We want to find the biaxial strain in the (0001) plane at which the density of WMoSe4 (P-6m2) comes to 8.163 g/cm³, to within 0.020 g/cm³, and use PBE+D3(BJ) calculations in VASP for this purpose. Runs exist for -1.2, 0, +1.2 and +2.4 % and for no other settings, so the question has to be answered on this grid.

The search begins at 0 %, where the value is 8.325 g/cm³.

Our current result is too high. We know from physics that stretching a crystal usually lowers its density. This points to +2.4 % as the next setting, and the calculation gives 8.012 g/cm³.

The linear estimate from the last two runs is about +1.2 %. The nearest available setting is +1.2 %, and there the value is 8.166 g/cm³.

The result therefore meets the target of 8.163 g/cm³ within the tolerance, and we end the search.